Screening crystals of two elements for a target effective hole mass

The aim is to find which of 13 crystals of two elements has an effective hole mass of 2.75 mₑ, within 0.09 mₑ. The effective hole mass is calculated with mBJ in VASP, one candidate at a time. Structural relaxation preceded these calculations and was done with PBEsol.

Earlier calculations provide the band gaps below for the candidates.

```
candidate             band gap (eV)
ZnF2 (rutile)                  6.58
Li2Te (antifluorite)           3.34
CdS (wurtzite)                 2.74
BN (wurtzite)                  6.69
Ga2O3 (R-3c)                   4.85
CaC2 (I4/mmm)                  2.59
ZnS (R3m)                      3.84
CdSe (wurtzite)                2.02
ZnSe (wurtzite)                2.92
SiC (P3m1)                     2.71
ZnTe (R3m)                     2.57
Li2S (antifluorite)            4.79
BaTe (rock salt)               2.25
```

The choice is guided by earlier results for crystals of two elements: where the band gap is larger, the effective hole mass is mostly larger as well.

The search begins with Li2Te, at 0.59 mₑ. Too low, so we move to a larger band gap: ZnF2, with 6.58 eV, gives 2.77 mₑ. The result meets the target of 2.75 mₑ within tolerance, and the search ends with this crystal after two runs.